The aim of this search is to find which of 8 crystals of space group P4/mmm has an elastic constant C11 of 100.3 GPa, within 4.0 GPa. The elastic constant C11 is calculated with optPBE-vdW in VASP for one candidate at a time. The mean nearest-neighbour distance of each candidate, known from earlier calculations, is listed in the table below.

```json
[
  {"candidate": "InAuPd2", "mean nearest-neighbour distance (Å)": 2.8767},
  {"candidate": "MnGa2", "mean nearest-neighbour distance (Å)": 2.5194},
  {"candidate": "MnAl2", "mean nearest-neighbour distance (Å)": 2.5122},
  {"candidate": "InAg2Au", "mean nearest-neighbour distance (Å)": 2.9599},
  {"candidate": "SrAgO2", "mean nearest-neighbour distance (Å)": 2.2747},
  {"candidate": "MnIn2", "mean nearest-neighbour distance (Å)": 2.7793},
  {"candidate": "InCu2Au", "mean nearest-neighbour distance (Å)": 2.7912},
  {"candidate": "InNi2Au", "mean nearest-neighbour distance (Å)": 2.7308}
]
```

For crystals of space group P4/mmm, it is known from earlier results that the mean nearest-neighbour distance and the elastic constant C11 mostly move in opposite directions: those with a larger mean nearest-neighbour distance tend to have a lower elastic constant C11. This served as a guide in choosing.

As a starting point, SrAgO2 is calculated, giving an elastic constant C11 of 242.6 GPa.

The value exceeds the target, and the search therefore moves to a larger mean nearest-neighbour distance. For InAg2Au, with a mean nearest-neighbour distance of 2.9599 Å, the result is 97.8 GPa.

This crystal is therefore the one that was sought, found after two runs.